Candidates: 14 crystals of four elements. Target maximum zone-centre phonon frequency without LO shift 309.26 cm⁻¹ ± 20.00 cm⁻¹. One calculation per candidate, PET-OMat-S, UPET. Known values of mean nearest-neighbour distance from previous calculations, per candidate:

```
candidate          mean nearest-neighbour distance (Å)
NbV2FeO8 (C2/m)                                 1.9684
TiNbMoN3 (Imm2)                                 2.1167
Zr2Ti2Si3Ge (Pm)                                2.5662
LiAgAuSn (F-43m)                                2.8851
ScNi2RuO6 (R3)                                  1.9940
HfCoNiRu (F-43m)                                2.6397
Ti4WCN4 (P3m1)                                  2.1389
Nb3AlPtMo3 (Pmm2)                               2.6011
NbCrW2N4 (P3m1)                                 2.1495
Al5GaSb3P3 (Cm)                                 2.4670
Ba2TaSbS6 (R-3)                                 2.6185
ScVInC (P-6m2)                                  2.3641
TiNi6Ir2Si3 (Pm)                                2.3764
V2GeSnH2 (Pmm2)                                 2.1098
```

For crystals of four elements, earlier results give a trend: where the mean nearest-neighbour distance is larger, the maximum zone-centre phonon frequency without LO shift is mostly lower. The choice of candidates follows this.

1. TiNi6Ir2Si3 first. Result 405.52 cm⁻¹.
2. Above target. The next candidate, Al5GaSb3P3, has a larger mean nearest-neighbour distance of 2.4670 Å and returns 406.46 cm⁻¹.
3. Al5GaSb3P3 moved the result away from the target, against the rule of thumb. Mean nearest-neighbour distance does not decide alone. Search continues. To bring the value down toward the target, Zr2Ti2Si3Ge was taken next for its larger mean nearest-neighbour distance of 2.5662 Å. The result was 402.76 cm⁻¹.
4. Above target, so larger mean nearest-neighbour distance next: HfCoNiRu, mean nearest-neighbour distance 2.6397 Å, gives 166.24 cm⁻¹.
5. From the last two results, linearly, target at mean nearest-neighbour distance ≈ 2.5953 Å. Nb3AlPtMo3 comes closest with 2.6011 Å and gives 318.43 cm⁻¹.

This is the crystal sought. Search closed.